## Finding the pressure at which La2O3 (P-3m1) reaches a wanted volume per atom

I want the pressure at which La2O3 (P-3m1) has a volume per atom of 14.998 Å³, to within 0.050 Å³. To find it, I run PBEsol+D3(BJ) calculations in GPAW. I can only carry out calculations at 0, 2.5, 5, 7.5 and 10 GPa and at no other setting.

A first run at 0 GPa yields 15.612 Å³.
2.5 GPa is the next setting I try, because the value is too high and pressure lowers the volume per atom. It yields 15.306 Å³.
The straight line through the last two runs crosses the target at about 5.0 GPa. I therefore calculate at 5 GPa, the nearest setting, which yields 15.024 Å³.
That is close enough to the target of 14.998 Å³, and I stop.